This search covers 14 crystals that contain copper. The target is a formation energy of −1.8424 eV/atom, within 0.0900 eV/atom, calculated with PBEsol in VASP for one candidate at a time.

From earlier calculations, the candidates have the following values of mean nearest-neighbour distance.

| candidate | mean nearest-neighbour distance (Å) |
|---|---|
| Fe2Co3Cu3 (P-4m2) | 2.4675 |
| CoCu2SnS4 (Fmm2) | 2.2510 |
| Cu6SnPb (Pmm2) | 2.5824 |
| ScInCu2O4 (C2/m) | 1.9014 |
| ScCuSi2O6 (C2/c) | 1.6765 |
| LiAl4Cu3O8 (C2) | 1.8045 |
| Ni3Cu (P-6m2) | 2.4508 |
| Zn2CuAuGe2 (R3m) | 2.4810 |
| CoCu2Pt (R3m) | 2.5253 |
| Sc2Al3InCu3O12 (Cm) | 1.9210 |
| CuBiO2 (Immm) | 1.9115 |
| NaVCuN2 (P-4m2) | 2.0795 |
| CuSeCN (R3m) | 1.5096 |
| KYCu2O4 (Amm2) | 1.9808 |

Among crystals that contain copper, a larger mean nearest-neighbour distance has in earlier results mostly gone with a higher formation energy. The search makes use of this.

1. The search begins with LiAl4Cu3O8. Its formation energy is calculated as −2.1545 eV/atom.
2. As the value is below the target, CuBiO2 is tried next, having a larger mean nearest-neighbour distance (1.9115 Å). It yields −0.9098 eV/atom.
3. By a linear estimate from the last two results, the target corresponds to a mean nearest-neighbour distance of about 1.8313 Å. The nearest remaining candidate is ScInCu2O4, at 1.9014 Å. It gives −1.7899 eV/atom.

With the target at −1.8424 eV/atom, this result is close enough, and the search concludes with this crystal.